## Finding the pressure that gives Cr2Al (I4/mmm) the wanted lattice parameter a

At what pressure does Cr2Al (I4/mmm) reach a lattice parameter a of 2.913 Å, within 0.001 Å? To find out, I run calculations with optB88-vdW in VASP. The calculations can be set up at 0, 2, 4 and 6 GPa, and at no other settings.

I start at 0 GPa, which gives 2.939 Å. The value so far is too high. Since pressure usually shortens the lattice parameters, the next run moves to 4 GPa, which gives 2.921 Å. The straight line through the two latest points crosses the target at roughly 5.8 GPa. At 6 GPa, the nearest setting, the value is 2.913 Å. That is close enough to the target of 2.913 Å, and the search stops after three runs.

The table below lists all runs described above, in the order in which they were made.

```
pressure (GPa)	a (Å)
0	2.939
4	2.921
6	2.913
```